We require the strain along [001] under uniaxial stress that brings the minimum direct gap of MgZn2O3 (I4/mmm) to 2.877 eV (tolerance 0.007 eV). Runs were made with VASP 6.6.1 at the MS2 level. Runs are limited to -2.25, -1.5, -0.75 and 0 %, and no intermediate settings are available.

The first run, at −0.75 %, gives 2.896 eV.

Too high, and the direction is not yet known, so a second point was taken at 0 %, giving 2.861 eV.

No setting meets the tolerance. The target of 2.877 eV lies between the results for −0.75 % and 0 %, which are neighbouring settings, but neither is close enough. The nearer is 0 %, at 2.861 eV. A straight line between the two results reaches the target at about −0.34 %.